Finding a target band gap among crystals of space group I-42m

The question was which of 11 crystals of space group I-42m had a band gap of 3.891 eV, within 0.100 eV. We calculated the band gap one candidate at a time, with HSE06@PBE in GPAW. We did not relax the structures here. That had been done earlier with PBE. For each candidate, the mean atomic mass was known in advance. The table gives it.

```
candidate	mean atomic mass (u)
BaZrAl2O6	37.9
KLaSn2O6	51.1
Rb3NbSe4	83.1
ZnGa2S4	47.6
SrZr2PbO6	57.3
Na3NbO8	24.2
SrSn2PbO6	62.8
GaInTl2Se4	113.6
BaZr2SnO6	53.4
YAl2BiO6	44.8
Li3AsTe4	75.8
```

Among crystals of space group I-42m, a higher mean atomic mass had mostly gone with a smaller band gap in earlier results. We used this to choose.

A first calculation on BaZrAl2O6 gave a band gap of 4.768 eV. That was too high. So a crystal with a higher mean atomic mass came next: BaZr2SnO6, with 53.4 u. It gave 3.916 eV. That was within the tolerance, so this crystal was the one sought. No more crystals were tried.